Which of these 14 crystals of space group R-3m has an elastic constant C33 of 87.0 GPa, within 10.0 GPa? We'll check them one by one, using PET-OMat-S in UPET.

We already know the mean nearest-neighbour distance of each candidate from earlier calculations. Here they are.

```
candidate   mean nearest-neighbour distance (Å)
Ge5TeSe2S2                                 2.80
Ta7Ni6                                     2.57
Mg2SbBr                                    2.93
Al2TeS                                     2.72
TiNbH4                                     1.93
ZrTaW2Mo4                                  2.75
AlCoNi2                                    2.48
Zr6TiN7                                    2.27
SiC5N8                                     1.45
YAl4N5                                     2.10
TiNbAl2Ni4                                 2.54
Ag2SeS                                     2.68
K4SeS                                      3.26
GePb4Te5                                   3.21
```

For crystals of space group R-3m, a larger mean nearest-neighbour distance mostly goes with a lower elastic constant C33. That is what earlier results show. So it guides our choice. For TiNbH4, the elastic constant C33 is 209.9 GPa. That's our starting point. Too high. So next we want a larger mean nearest-neighbour distance. That's Zr6TiN7, at 2.27 Å. It gives 387.6 GPa. The result for Zr6TiN7 moved away from the target. That goes against the rule of thumb. So the mean nearest-neighbour distance isn't all that counts. We keep going. Next is GePb4Te5, whose mean nearest-neighbour distance of 3.21 Å is larger. Its result is 54.7 GPa. Too low. So next we want a smaller mean nearest-neighbour distance. That's Mg2SbBr, at 2.93 Å. It gives 52.8 GPa. That's the wrong way for Mg2SbBr, even though the rule of thumb said otherwise. So the mean nearest-neighbour distance isn't everything. The search goes on. Next, Ge5TeSe2S2 was chosen for its smaller mean nearest-neighbour distance of 2.80 Å, since the previous value was too low. It yields 82.0 GPa. So this is the crystal we were looking for.